Finding the share of As replaced by Sb that gives Al3GaAs3P (Pm) its desired mean nearest-neighbour distance

At which share of As replaced by Sb does the mean nearest-neighbour distance of Al3GaAs3P (Pm) reach 2.5230 Å, within 0.0050 Å? Calculations with PBEsol in VASP are used to answer this question. Within this study, a crystal can be computed at 0, 33.3, 66.7 and 100 % only.

The first run, at 33.3 %, gives 2.4397 Å. This is too low, and a single run does not show which way to go, so a second run is made at 100 %. It gives 2.5197 Å. That is close enough to the target of 2.5230 Å, so the search stops after two runs.